Which of the crystals that contain nitrogen has the minimum direct gap we want

You wanted to know which of the 9 crystals that contain nitrogen has a minimum direct gap of 1.731 eV, within 0.070 eV. Since the minimum direct gap has to be calculated for one candidate at a time, I ran them one after another with LDA in CP2K. I should add that the structures used here had already been relaxed with r2SCAN.

Below is a table of the candidates with their mean atomic mass, known in advance.

| candidate | mean atomic mass (u) |
|---|---|
| AlGa7N8 (Cm) | 39.2 |
| ScAl2B5N8 (Cm) | 16.6 |
| Zr3Ge3N8 (C2) | 43.1 |
| GaB2N3 (Imm2) | 22.2 |
| Y3GeN3O2 (Fmm2) | 45.9 |
| Sc2Ga2InN5 (R3m) | 41.4 |
| Sc2BN3 (P6_3mc) | 23.8 |
| Si3Ge2SnN8 (Pm) | 32.9 |
| YSc2InN4 (Cmmm) | 43.7 |

In earlier results for crystals that contain nitrogen, the ones with a higher mean atomic mass mostly have a smaller minimum direct gap, so I picked candidates with that in mind. I started with Sc2Ga2InN5, whose minimum direct gap came out at 1.116 eV. The value fell short, so I went on to Si3Ge2SnN8, whose mean atomic mass of 32.9 u is lower. It came out at 2.904 eV. A linear estimate from the last two results gives a mean atomic mass of roughly 38.5 u, so I took AlGa7N8, the nearest of those left at 39.2 u, and got 2.171 eV. The short answer is that we did not find it. Everything we have computed points to a mean atomic mass between 39.2 u and 41.4 u, and the rule guiding the search says the same, yet no remaining candidate sits in that interval. Across all three runs, the result that came closest was that of AlGa7N8, with 2.171 eV.